## Target electron mean free path at 300 K of TiSi2 (Fddd) and the corresponding pressure

Calculations with PBEsol in the unnamed plane-wave code were used to find the pressure at which TiSi2 (Fddd) attains an electron mean free path at 300 K of 12.88 nm, within 0.08 nm. Only the values 0, 2, 4 and 6 GPa can be sampled in the calculations.

At 0 GPa, the first calculation yielded 12.36 nm. Since the first run, at the outermost setting, gave too low a value, only one direction was left open. Accordingly, 2 GPa was examined next, and 12.88 nm was obtained. This lies within the tolerance, and the search was ended after two runs.